In this exercise, we look for the pressure at which TiVO4 (I-4m2) has a density of states near the Fermi level of 0.51 states/eV per atom, to within 0.01 states/eV per atom. The calculations use PBE in CP2K 2026.2. Keep in mind that runs exist for 0, 4, 8, 12 and 16 GPa only.

We start at 12 GPa and get 0.46 states/eV per atom. That is too low. One run does not show which way to go, so the second run is at 8 GPa. It gives 0.48 states/eV per atom.

That moved toward the target, but not far enough. The next run is further on, at 0 GPa, and gives 0.53 states/eV per atom. Drawing a straight line through the last two results, we expect the target at about 3.2 GPa. We run at the closest available setting, 4 GPa, and get 0.51 states/eV per atom. The result is within the tolerance, and the search is finished after four runs.